Tuning the density of Sr2ZrHfO6 (Amm2) by pressure

At which pressure does the density of Sr2ZrHfO6 (Amm2) reach 6.53 g/cm³, within 0.02 g/cm³? This is determined by calculations with PBE in VASP 6.6.1. The available settings are limited to 0, 4, 8 and 12 GPa.

Starting at 0 GPa, a value of 6.24 g/cm³ is found. Because pressure raises the density, and the value obtained so far is too low, the search was moved to 4 GPa. This run gave 6.40 g/cm³. By a straight line through the two latest results, the target lies at about 7.2 GPa. The run at 8 GPa, nearest to it, gives 6.54 g/cm³. This falls within the tolerance, so no further settings were tried.